## Target density for NiPSe3 (R-3): search over biaxial strain in the (0001) plane

The biaxial strain in the (0001) plane is sought at which NiPSe3 (R-3) has a density of 5.230 g/cm³, to within 0.009 g/cm³. The density is calculated with rev-vdW-DF2 using VASP. Runs can be performed at -1.5, -0.75, 0, +0.75 and +1.5 %, and at no other setting.

At 0 %, the first run yields 5.187 g/cm³. It is known that stretching a crystal usually lowers its density. As the value was too low, the search moved to -1.5 %, and the result was 5.279 g/cm³. A straight line through the last two runs reaches the target at about -0.70 %. The nearest available setting is -0.75 %, which gives 5.232 g/cm³. The result agrees with the target of 5.230 g/cm³ within the tolerance, so no further runs were made.